We determine the pressure at which the density of MnFeNiPt (Pmmm) reaches 12.45 g/cm³ within 0.01 g/cm³, using PBEsol calculations in GPAW. The accessible settings are limited to 0, 1.5, 3 and 4.5 GPa.

A first calculation at 0 GPa returns 12.28 g/cm³. At this stage the result is too low. It is known that pressure raises the density. The search therefore moves to 3 GPa, which yields 12.45 g/cm³. The result agrees with the target of 12.45 g/cm³ within the tolerance, and the search is complete.